We want the density of TiMnPb2O6 (P4/mmm) to come to 8.353 g/cm³, within 0.020 g/cm³, and ask which biaxial strain in the (001) plane achieves this. The answer comes from MACE-MPA-0 calculations in MACE. Only the settings -2, -1, 0, +1 and +2 % are open to calculation, and no values in between can be tried.

Starting at 0 %, we find 8.252 g/cm³.

So far the value is too low. Physics gives a clear hint here: stretching a crystal usually lowers its density. Following that hint, we move to -2 % and obtain 8.444 g/cm³.

Drawing a straight line through the last two results, we expect the target at roughly -1.1 %. We run at -1 %, the closest available setting, and obtain 8.349 g/cm³.

This meets the tolerance, and no further runs are needed.